Target: a density of 4.66 g/cm³ for Al5Co2 (P6_3/mmc), within 0.02 g/cm³. The setting varied is biaxial strain in the (0001) plane, and the density is calculated with PBEsol using Quantum ESPRESSO. Runs are available only at -3, -1.5, 0, +1.5 and +3 %.

Starting at 0 % yields 4.46 g/cm³. At this stage the value is too low. Given that stretching a crystal usually lowers its density, -3 % is the setting to try. It returns 4.66 g/cm³. Since this is within tolerance, the search ends after two runs.